The aim is to find the share of Te replaced by Br at which the film height of WMoTe4 (sheet) reaches 3.713 Å, within 0.020 Å. This is determined by calculations with PBEsol in the unnamed plane-wave code. Calculations can be carried out only at the following settings: 0, 4.17, 6.25 and 12.5 %.

A first calculation at 0 % gives a value of 3.613 Å.

The value from the first run was too low, and that run already used an extreme setting. So the search can only go one way. 6.25 % comes next and gives 3.722 Å.

As this is within the tolerance of the target value, no further runs were made. The search required two runs.